For Cd4SeS3 (C2/m) we seek the biaxial strain in the (001) plane that brings its volume per atom to 21.27 Å³, allowing a tolerance of 0.02 Å³. The calculations are run with PBE in VASP. The settings at which a run can be made are -1.5, -1, -0.5 and 0 %, and none besides.

At -1.5 % the calculation gives 21.16 Å³. As the current value is too low and stretching a crystal usually gives it more volume, the search moves to -1 %. This gives 21.28 Å³. The value is now close enough to 21.27 Å³, and no further runs are needed. Interpolated between the runs, the setting for exactly 21.27 Å³ comes out at about -1.042 %.